We sought the biaxial strain in the (001) plane at which the maximum zone-centre phonon frequency without LO shift of Cd2SeS (P-4m2) reaches 367.1 cm⁻¹ to within 0.5 cm⁻¹, using Stillinger-Weber calculations in LAMMPS 22 Jul 2025. Runs are available at 0, +1.5, +3 and +4.5 % and at no other settings.

At 0 %, the initial run gave a value of 368.1 cm⁻¹. An extreme setting was used for the first run, and its value exceeded the target. The remaining candidates therefore all lay to one side of it. Moving to +3 % gave 362.7 cm⁻¹.

Since the target falls between the values obtained at 0 % and +3 %, we chose +1.5 %, which lies between them, and obtained 365.7 cm⁻¹. No setting met the tolerance. The target of 367.1 cm⁻¹ lies between the results for 0 % and +1.5 %, which are neighbouring settings, but neither result is close enough. The nearer of the two is 0 %, with 368.1 cm⁻¹, and linear interpolation between them places the target at about +0.6 %.

All of the runs discussed so far are collected in the following table, in the sequence in which they were performed.

```
strain (%)  max. phonon at Γ, no LO shift (cm⁻¹)
0                                          368.1
3                                          362.7
1.5                                        365.7
```